Search over pressure for a chosen volume per atom of AlPO4 (P3_121)

At which pressure does the volume per atom of AlPO4 (P3_121) come to 13.7 Å³, within 0.2 Å³? Calculations with PET-OMat-S in UPET answer this. Results are available for 0, 5, 10 and 15 GPa, and nowhere in between.

A first calculation at 10 GPa yields 11.1 Å³. So far the result is too low, and pressure lowers the volume per atom. This points to 5 GPa as the next setting. It gives 12.1 Å³.

By a linear estimate from the last two runs, the target lies at about −3.0 GPa. Running at 0 GPa, the nearest available setting, gives 13.7 Å³. This is within the tolerance, so the search ends here.